A target minimum direct gap among crystals that contain selenium

The question: which of 11 crystals that contain selenium has a minimum direct gap of 3.28 eV, within 0.10 eV? The minimum direct gap is calculated with G0W0@PBE in VASP 6.6.1, for one candidate at a time. Before these calculations, each crystal structure had been relaxed with PBEsol. For each candidate we already have the mean atomic mass:

| candidate | structure | mean atomic mass (u) |
|---|---|---|
| ZrTiPb2Se6 | Cm | 102.73 |
| ZnPbSe2 | P-4m2 | 107.63 |
| MgPbSeS | P-6m2 | 85.63 |
| Ga2Tl2Te3Se | Fmm2 | 126.25 |
| NaNbSe2 | P6_3/mmc | 68.46 |
| Cd2PbSeS2 | P3m1 | 95.85 |
| SiSe2 | P3_121 | 62.01 |
| Zn2TeSe | R3m | 84.33 |
| K2Se | antifluorite | 52.39 |
| Na4SeS | P4/mmm | 33.83 |
| Na3AsSe4 | I-43m | 57.47 |

Earlier work on crystals that contain selenium helps here. In those crystals, the minimum direct gap mostly falls as the mean atomic mass rises. So we pick candidates accordingly.

The first candidate is K2Se. Its minimum direct gap comes out at 3.95 eV. The result is above the target. We move to NaNbSe2, with a higher mean atomic mass of 68.46 u. Its result is 1.60 eV. A straight line through the last two results puts the target at a mean atomic mass of about 56.97 u. Of the candidates left, Na3AsSe4 comes nearest, at 57.47 u, and it gave 1.66 eV. After three runs, the search stops without finding the crystal. The results and the guiding rule point to a mean atomic mass between 52.39 u and 57.47 u. No candidate left untried lies in that interval. The nearest was K2Se, with 3.95 eV.